# Searching crystals of space group I4/mmm for a wanted electronic permittivity

Among 11 crystals of space group I4/mmm, the one with an electronic permittivity of 4.15 is to be found, to within 0.07. The candidates are calculated one at a time in VASP with PBEsol.

From earlier calculations, the band gap is already available for every candidate. These values are shown below.

```
candidate	band gap (eV)
ZnCd2Br4F2	1.73
K2CdH4	1.02
Ba2SiO4	2.93
SrLi2Ta2O7	2.12
K4IBr2Cl	3.81
Sr2SnO4	2.80
K2MgH2F2	4.54
Sr2HfO4	3.61
Ba2HfO4	3.33
K2SrNb2O7	1.47
Tl2CdCl4	2.66
```

The choice of candidates can be guided by earlier results for crystals of space group I4/mmm. In those, the electronic permittivity was mostly lower when the band gap was larger.

1. First, K4IBr2Cl is calculated, and a value of 3.00 is found.
2. This result is too low, so a crystal with a smaller band gap is chosen next: SrLi2Ta2O7, whose band gap is 2.12 eV. It gives 4.68.
3. If a straight line is drawn through the last two results, the target is expected at a band gap of about 2.65 eV. The closest candidate left is Tl2CdCl4 (2.66 eV), for which 4.09 is obtained.

Since the result is close enough to the target, 4.15, this crystal is taken as the answer.